The question addressed is which of 10 crystals that contain magnesium has an effective electron mass of 0.180 mₑ, within 0.010 mₑ. The effective electron mass is calculated one candidate at a time with WC in Quantum ESPRESSO 7.5. Relaxation of the crystal structures was carried out earlier with PBEsol. The following table lists the minimum direct gap of the candidates, taken from earlier calculations.

| candidate | minimum direct gap (eV) |
|---|---|
| MgZn5S6 (P3m1) | 2.09 |
| Mg2HfSiO6 (Cc) | 4.80 |
| MgTiO3 (cubic perovskite) | 2.29 |
| MgCd2Te3 (P3m1) | 0.98 |
| MgZnSe2 (R3m) | 1.53 |
| MgCdTe2 (P3m1) | 1.27 |
| Mg2GeSnO6 (R3) | 3.29 |
| MgZn5Te6 (P3m1) | 1.25 |
| MgScGaO4 (R3m) | 3.26 |
| MgZnTe2 (P-4m2) | 1.51 |

For crystals that contain magnesium, it is known from earlier results that a larger minimum direct gap mostly goes with a larger effective electron mass. Candidates are chosen with this in mind.

A first calculation was made for MgCd2Te3, giving 0.089 mₑ. Since the result was too low, MgZnSe2 was chosen next for its larger minimum direct gap of 1.53 eV. A value of 0.127 mₑ was obtained. From a straight line through the last two points, the target is expected at a minimum direct gap of about 2.30 eV. The run was made for MgTiO3, whose minimum direct gap of 2.29 eV is closest, giving 0.316 mₑ. That is too high, so the next candidate should have a smaller minimum direct gap: MgZn5S6, with a minimum direct gap of 2.09 eV. It gives 0.174 mₑ. This is the crystal that was looked for, and no further candidates are examined. In total, four runs were required.